This entry tracks a search over strain along [111] under uniaxial stress for BaSe (rock salt). The target is a band gap of 3.787 eV within 0.008 eV, and each run uses GLLB-SC in GPAW 26.7.0. No relaxation was part of these runs. The structures had already been relaxed with PBEsol. We can run at -3, -2, -1 and 0 %, with nothing in between.

Starting point 0 % yields 3.942 eV.

With the starting run at the edge of the range and its value too high, all remaining candidates lie on one side. Result for −1 %: 3.890 eV.

Fitting a straight line to the last pair of runs points to about −3.0 %. At −3 %, the nearest setting on offer, the result is 3.786 eV.

This meets the tolerance. Search finished.